The task is to find the biaxial strain in the (100) plane at which TaW3S8 (Cm) has a volume per atom of 17.872 Å³, within 0.060 Å³. Calculations with PBE+D3(BJ), run in VASP, provide the answer. The available runs cover -2, -1, 0, +1 and +2 % and nothing in between.

The first run, at 0 %, gives 17.550 Å³. The value so far is too low. Since stretching a crystal usually gives it more volume, the next setting to try is +2 %, which gives 18.125 Å³. A linear estimate from the last two results points to about +1.1 %. We run the nearest available setting, +1 %, and get 17.834 Å³. This result falls inside the tolerance, and the search stops here.

The following table collects each run described so far, from first to last.

```
strain (%)  volume per atom (Å³)
0                         17.550
2                         18.125
1                         17.834
```